Among 12 crystals that contain potassium we look for a crystal whose maximum zone-centre phonon frequency without LO shift is 357.2 cm⁻¹ to within 20.0 cm⁻¹. Each candidate is calculated separately with PET-OMat-S, using UPET 0.3.1. The table below gives the mean nearest-neighbour distance of every candidate, taken from earlier calculations.

| candidate | mean nearest-neighbour distance (Å) |
|---|---|
| K2HfMoO6 (P4/mmm) | 2.14 |
| KIn2SbC (P4mm) | 2.62 |
| K3NaHg8 (P3m1) | 3.33 |
| KNdMgHg (F-43m) | 3.43 |
| K3Li3Bi2 (P-6m2) | 3.25 |
| K5AgTe3 (P-62m) | 3.18 |
| KSbN2O8 (R-3) | 1.56 |
| K3Ag3Bi2 (P-6m2) | 3.12 |
| KEuAu2As2 (P-3m1) | 2.85 |
| K2SnI6 (P4/mnc) | 3.10 |
| KCo2Hg9 (P6/mmm) | 2.85 |
| KNbCuN2 (P-4m2) | 2.25 |

For crystals that contain potassium, earlier results suggest that a larger mean nearest-neighbour distance usually comes with a lower maximum zone-centre phonon frequency without LO shift, so the choice follows that trend. The search begins with K3Li3Bi2, and the result is 220.9 cm⁻¹. Since the value falls short of the target, we turn to a crystal with a smaller mean nearest-neighbour distance, K2SnI6 (3.10 Å). Its result is 149.3 cm⁻¹. The rule of thumb fails for K2SnI6, whose result moved away from the target. The mean nearest-neighbour distance is a guide, not a complete description, and further candidates are needed. Since the value falls short of the target, we turn to a crystal with a smaller mean nearest-neighbour distance, KCo2Hg9 (2.85 Å). Its result is 198.0 cm⁻¹. From a linear estimate, the target corresponds to a mean nearest-neighbour distance of roughly 2.03 Å. We therefore calculate K2HfMoO6, whose mean nearest-neighbour distance of 2.14 Å is nearest to this, and obtain 729.1 cm⁻¹. A linear estimate places the target near a mean nearest-neighbour distance of 2.64 Å. The next candidate is KIn2SbC (2.62 Å), the closest of those remaining, with a result of 349.7 cm⁻¹. This matches the target of 357.2 cm⁻¹ within the tolerance. The crystal sought has been found.